# Matching a target formation energy within crystals that contain molybdenum

We ask which of 11 crystals that contain molybdenum has a formation energy of -0.46 eV/atom, within 0.05 eV/atom, and calculate the formation energy one candidate at a time with PET-OMat-S in UPET 0.3.1. Each candidate already has a calculated mean nearest-neighbour distance, shown in the table.

```
candidate,mean nearest-neighbour distance (Å)
HfTiMoN3 (Imm2),2.1468
TaNb2MoAs8 (Pm),2.6211
W3Mo2 (Fmmm),2.7435
Nb2V3Mo3 (Pmm2),2.6494
TiAlMoC (P-3m1),2.2790
Sc3MoN (Pm-3m),2.3806
Al2Mo (P4/mmm),2.6676
Hf4Mo3C3N4 (I4mm),2.1782
ZrW2Mo (P2/m),2.7721
TiAl6Mo (C2/m),2.6899
ZrTiMoN3 (P3m1),2.1735
```

Earlier results for crystals that contain molybdenum show that those with a larger mean nearest-neighbour distance mostly have a higher formation energy. This guides the choice of candidates. TiAl6Mo comes first and gives -0.36 eV/atom. The result exceeds the target. We therefore pick Nb2V3Mo3, whose mean nearest-neighbour distance is smaller at 2.6494 Å, and obtain -0.04 eV/atom. The rule of thumb fails for Nb2V3Mo3, whose result moves away from the target, showing that the mean nearest-neighbour distance does not settle everything. The search proceeds. Since the value lies above the target, we choose a smaller mean nearest-neighbour distance and calculate TiAlMoC (2.2790 Å), which gives -0.49 eV/atom. The search therefore ends with this crystal after three runs.